This search asks at which share of Se replaced by S LiIn2BiSe2 (I-4m2) reaches a Debye temperature of 168.0 K, within 0.5 K. The unnamed code with PBEsol supplies the values. Only the settings 0, 25, 50, 75 and 100 % are available for a run, and the search stays within them.

Starting at 50 %, we find 170.7 K.

We need a second point, because the value is too high and one run does not show the way. At 0 % we get 164.1 K.

The last two runs, joined by a straight line, point to about 30 %. At 25 %, the nearest available setting, we find 167.8 K.

This lies within the tolerance, so the search stops after three runs.